TaMoSi2Ge2 (C2/m): vary thickness of a film with (100) faces until the density of states near the Fermi level is 0.485 states/eV per atom (tolerance 0.020 states/eV per atom). Calculated with PBEsol using GPAW 26.7.0. Runs are available only at 4.1, 8.1, 12.2 and 16.3 Å.

Run 1, at 12.2 Å: 0.588 states/eV per atom. To see which way to go from a value that is too high, run at 16.3 Å. It gives 0.483 states/eV per atom. The result is close enough to 0.485 states/eV per atom. Search ends.